We search 11 crystals of space group P-4m2 for one with a minimum direct gap of 2.75 eV, within 0.09 eV, computing candidates one by one with TASK in GPAW 26.7.0. All crystal structures used here come from an earlier relaxation with PBE. Known values of mean atomic mass for all candidates:

```
candidate  mean atomic mass (u)
Be2TeS                     44.4
ZnCdSe2                    83.9
Ga2SbAs                    84.0
Zr2HfSiO8                  43.1
NbAlO4                     30.6
ZnCdTe2                   108.2
SiGe3                      61.5
ZnCdO2                     52.4
Mg2TeS                     52.1
Cd2TeS                     96.1
GaAlP2                     39.7
```

Guiding the search is a trend seen earlier in crystals of space group P-4m2, whose members with a higher mean atomic mass mostly show a smaller minimum direct gap.

Starting from ZnCdTe2, the calculated minimum direct gap is 2.00 eV.

Since the result falls short, the next pick has a lower mean atomic mass: Ga2SbAs at 84.0 u, yielding 0.49 eV.

Against expectation, Ga2SbAs took the value away from the target. Clearly more than mean atomic mass matters here, and the search goes on. Since the result falls short, the next pick has a lower mean atomic mass: NbAlO4 at 30.6 u, yielding 2.83 eV.

With 2.83 eV, NbAlO4 reaches the target of 2.75 eV. This took three runs.